A target band gap among crystals of space group R3

Which of these 11 crystals of space group R3 has a band gap of 5.009 eV, give or take 0.100 eV? We go through them one by one, computing the band gap with PBE0@PBE in GPAW. Before any of this, the structures had been relaxed with a different method, r2SCAN.

We already know the mean atomic mass of all the candidates:

| candidate | mean atomic mass (u) |
|---|---|
| K6NbSbSe8 | 67.6 |
| CsZnAs3O6 | 47.2 |
| Zn2SiSnO6 | 37.4 |
| MgHfCdGeO6 | 48.4 |
| MgZrCdGeO6 | 39.7 |
| Al2GaInO6 | 33.5 |
| CsCdAs3O6 | 51.5 |
| Mg2HfGeO6 | 39.6 |
| Na2BiSbO6 | 47.3 |
| Li2SbAsO6 | 30.7 |
| AlGa2InS6 | 47.4 |

We lean on earlier results for crystals of space group R3 here, which show that those with a higher mean atomic mass mostly have a smaller band gap.

1. The first calculation is for AlGa2InS6, and the result is 2.543 eV.
2. The value is too low. The next choice is therefore Li2SbAsO6, which has a lower mean atomic mass of 30.7 u, and its result is 5.920 eV.
3. Following a straight line through the last two results lands at a mean atomic mass near 35.2 u. Al2GaInO6, at 33.5 u, is the nearest remaining match, and it gives 5.707 eV.
4. A straight line through the last two results puts the target at a mean atomic mass of about 42.7 u. Among the candidates left, MgZrCdGeO6 comes nearest with 39.7 u, and it gives 5.506 eV.
5. The value lies above the target. A crystal with a higher mean atomic mass should help, so CsZnAs3O6 (47.2 u) is next, giving 5.018 eV.

So this is the crystal we were looking for.